Picking a crystal by its surface energy from among films that contain indium

Among 10 films that contain indium, I looked for a surface energy of 0.46 J/m² to within 0.05 J/m², calculating one candidate at a time with PBEsol in the unnamed plane-wave code.

Here is the mean nearest-neighbour distance of each candidate, as found in earlier calculations.

| candidate | crystal structure | film | mean nearest-neighbour distance (Å) |
|---|---|---|---|
| AlGa3InP5(11-20) | R3m | 7.8 Å | 2.3529 |
| InN(10-10) | wurtzite | 15.3 Å | 2.1179 |
| Mg2InCuS4(100) | I-42m | 11.2 Å | 2.3595 |
| AlIn4As3P2(100) | I-4m2 | 8.4 Å | 2.5152 |
| GaInSb2(11-20) | R3m | 6.7 Å | 2.6933 |
| Sc3InN4(11-20) | R-3m | 4.8 Å | 2.1715 |
| YAlInN3(11-20) | P3m1 | 9.7 Å | 2.0542 |
| AlIn2Sb2As(100) | Imm2 | 6.6 Å | 2.5949 |
| AlIn2P3(11-20) | P3m1 | 6.1 Å | 2.4328 |
| AlIn4Sb2P3(010) | R3m | 4.3 Å | 2.4996 |

For films that contain indium, earlier results show a clear tendency: a larger mean nearest-neighbour distance mostly comes with a lower surface energy. I let this guide the choice.

The search opens with AlIn2P3(11-20), whose surface energy turns out to be 0.80 J/m².

The value is too high, so the next candidate has a larger mean nearest-neighbour distance: AlIn4As3P2(100), at 2.5152 Å, giving 0.64 J/m².

A linear estimate points to a mean nearest-neighbour distance of roughly 2.6079 Å. Among the remaining crystals, AlIn2Sb2As(100) is closest at 2.5949 Å, and its result is 0.53 J/m².

A straight line through the last two results puts the target at a mean nearest-neighbour distance of about 2.6456 Å. Of the remaining candidates, GaInSb2(11-20) comes nearest (2.6933 Å), and it gives 0.49 J/m².

So this is the crystal the search was meant to find.